I searched for the pressure that gives Al2Ga4AsP5 (Pmm2) a density of 3.854 g/cm³, accepting a deviation of 0.006 g/cm³. All runs used MACE-MPA-0+D3(BJ) with MACE. Please keep in mind that only 0, 1, 2 and 3 GPa can be computed. Intermediate settings are not accessible.

At 0 GPa, the calculation gives 3.772 g/cm³. Because pressure raises the density, and the current value is too low, the appropriate next step is 1 GPa. The run there gives 3.814 g/cm³.

A straight line through the last two runs reaches the target at about 2.0 GPa. The nearest available setting is 2 GPa, which gave 3.854 g/cm³. That is close enough to the target of 3.854 g/cm³, and the search concludes after three runs.